**Tuning the strain normal to the plane of ZrSe2 (R-3m) by biaxial strain in the (0001) plane**

Here we look for the biaxial strain in the (0001) plane at which the strain normal to the plane of ZrSe2 (R-3m) equals 0.45 %, within 0.08 %, based on rev-vdW-DF2 calculations in VASP 6.6.1. Runs are available only at the following settings: -1.5, -0.75, +0.75 and +1.5 %.

A first run at +1.5 % yields -0.86 %. Going to +0.75 % is the natural next step, because the value is too low and a crystal that is stretched in a plane usually gets thinner across it. The run at +0.75 % gives -0.42 %.

The last two runs, joined by a straight line, give an estimate of about -0.73 %. The next run therefore goes to -0.75 %, the nearest available setting, giving 0.40 %. The result lies within the tolerance, and the search is finished.